# Selecting one of the crystals that contain nitrogen by its elastic constant C44

An elastic constant C44 of 31.59 GPa, within 5.00 GPa, is sought among 9 crystals that contain nitrogen. Candidates are calculated one after another with MACE-MPA-0 in MACE. For each candidate, the formation energy was calculated earlier. These values appear below.

```
candidate          formation energy (eV/atom)
MnSnSbN (P3m1)                           0.24
In5P3N2 (R3m)                            0.02
Al2GaBN4 (P3m1)                         -0.89
RbScFeN2 (P-4m2)                        -0.54
Sc5AlN6 (P-3m1)                         -1.81
Al3InAs2N2 (P3m1)                       -0.46
Hf3W2N5 (R-3m)                          -1.08
TiTaN2 (P-3m1)                          -1.25
YAlIn2N4 (I-4)                          -0.66
```

Earlier results for crystals that contain nitrogen show that those with a higher formation energy mostly have a lower elastic constant C44. This trend guided the choice of candidates. First, MnSnSbN is tried. It gives an elastic constant C44 of 4.47 GPa. This is too low. A crystal with a lower formation energy is next. This is In5P3N2, with a formation energy of 0.02 eV/atom. It gives 24.28 GPa. The value is too low. The search moves to a lower formation energy. Al3InAs2N2, with -0.46 eV/atom, gives 30.09 GPa. This is the crystal that was looked for. No further crystals were checked.